Lattice parameter a of Pd (fcc) as a function of pressure

The pressure at which the lattice parameter a of Pd (fcc) equals 3.905 Å, to within 0.006 Å, is found by calculations in GPAW with PBE. The set of settings for which results can be obtained is limited to 0, 5, 10 and 20 GPa.

A first calculation at 0 GPa returns 3.941 Å. The value so far is too high. Since pressure usually shortens the lattice parameters, the next run uses 10 GPa. It gives 3.874 Å. A straight line through the last two runs reaches the target at about 5.4 GPa. The nearest available setting is 5 GPa, which gives 3.905 Å. The deviation from the target 3.905 Å is within the tolerance. The search ends here.

The complete sequence of runs is given in the following table.

| pressure (GPa) | a (Å) |
|---|---|
| 0 | 3.941 |
| 10 | 3.874 |
| 5 | 3.905 |